Out of 11 crystals that contain magnesium, which one has a maximum zone-centre phonon frequency without LO shift of 258.8 cm⁻¹ within 30.0 cm⁻¹? Candidates are calculated one at a time with PBEsol in SIESTA 5.4.2 to answer this.

For each candidate, the volume per atom is known from previous calculations and is shown below.

| candidate | volume per atom (Å³) |
|---|---|
| MgSn3 (P6_3/mmc) | 25.3 |
| Mg2Pt (antifluorite) | 20.1 |
| Mg2TaAlO6 (Fm-3m) | 10.9 |
| Na2MgF4 (I4/mmm) | 12.7 |
| MgHfTlAg (F-43m) | 20.1 |
| CaMg2Pb (P4/mmm) | 27.3 |
| MgCd3Se2S2 (Cmm2) | 26.3 |
| Ba2Mg (I4/mcm) | 45.4 |
| Li2MgTa2O7 (I4/mmm) | 11.5 |
| CaMg2Sb2 (P-3m1) | 27.9 |
| Mg3Ni (Cu3Au type) | 17.4 |

The choice of candidates is guided by earlier results for crystals that contain magnesium, in which a larger volume per atom has mostly gone together with a lower maximum zone-centre phonon frequency without LO shift. The first candidate is Li2MgTa2O7, and its maximum zone-centre phonon frequency without LO shift comes out at 862.9 cm⁻¹. The result is too high, so a crystal whose volume per atom is larger comes next. That is CaMg2Sb2 (27.9 Å³), which gives 256.0 cm⁻¹. This crystal fits the requirement, so no further candidates need to be checked.